## Searching films with (010) faces that contain sulfur for a crystal of given electron affinity

Which of 8 films with (010) faces that contain sulfur has an electron affinity of 3.42 eV, within 0.04 eV? The electron affinity is computed one candidate at a time with LDA in SIESTA 5.4.2. Here are the candidates with their band gap, taken from earlier calculations:

| candidate | crystal structure | film | band gap (eV) |
|---|---|---|---|
| PdS2(010) | Pbca | 5.6 Å | 0.568 |
| Bi3SbTe4S2(010) | Cm | 6.3 Å | 0.555 |
| MgZn2S3(010) | Cc | 17.2 Å | 2.816 |
| SnS(010) | Pnma | 4.0 Å | 1.171 |
| ZnCd2Te2S(010) | Imm2 | 6.5 Å | 1.025 |
| Zn2SeS(010) | Pmc2_1 | 6.8 Å | 2.014 |
| K2SCl2O5(010) | – | 11 Å, S at the surface | 3.321 |
| Pb2TeS(010) | – | 8 Å, S at the surface | 0.452 |

Among films with (010) faces that contain sulfur, those with a larger band gap have mostly had a smaller electron affinity in earlier results. That guides which candidate to try. K2SCl2O5(010) goes first and gives an electron affinity of 3.00 eV. Fell short. Next, Zn2SeS(010), whose band gap is smaller at 2.014 eV, gives 3.93 eV. Linear estimate: the target sits at a band gap near 2.731 eV. Of the remaining candidates, MgZn2S3(010) (2.816 eV) is closest, giving 3.39 eV. That is the one, so no further candidates need to be checked.